Runs with PET-OMat-S in UPET are used to find the strain along [11-20] under uniaxial stress at which MoC (WC type) reaches a transverse strain of 0.314 %. A deviation of up to 0.030 % is accepted. Calculations can be done for -1.5, -0.75, +0.75 and +1.5 % and for no other setting.

First run: at +0.75 %, the value is −0.170 %. The current value is too low. The next setting follows from physics, because a crystal that is stretched in one direction usually shrinks across it. We choose −0.75 %. It yields 0.142 %. By a linear estimate, the target lies at about −1.58 %. The next run is at −1.5 %, the nearest available setting. It yields 0.299 %. This result meets the target. The search stops after three runs.